### Adjusting pressure to reach a chosen bulk modulus in ZrInCu2 (Heusler)

Goal: a bulk modulus of 130 GPa (within 2 GPa) for ZrInCu2 (Heusler), to be reached by adjusting the pressure. All runs used PET-OMAD-S in UPET. Settings available for the runs: 0, 2, 4, 6 and 8 GPa. Nothing in between could be run.

The series began at 4 GPa, with a result of 138 GPa. Since the value was too high and one run gave no direction, the next run was placed at 0 GPa. Result: 120 GPa. A straight line through the last two runs reached the target at about 2.2 GPa. The nearest available setting was 2 GPa, which gave 129 GPa. The run at 2 GPa gave 129 GPa, which met the target of 130 GPa. This took three runs.